We look for the strain along [11-20] under uniaxial stress that brings the minimum direct gap of Bi2Te2Se (R-3m) to 1.082 eV, with a tolerance of 0.020 eV. The calculations use PBE0 as implemented in PySCF. All calculations start from structures that had already been relaxed with HSE06+D3. We can run calculations at 0, +1.5, +3 and +4.5 %, and at no other settings.

A first calculation at 0 % yields 1.176 eV.

Next came +3 %, which gave 0.983 eV. It was chosen because the first run, made at the outermost setting, had produced a value that was too high, leaving only the settings on one side.

A linear estimate through the two most recent results points to about +1.5 %. At +1.5 %, the nearest setting available, we get 1.081 eV.

With the result inside the tolerance around the target of 1.082 eV, the search is complete.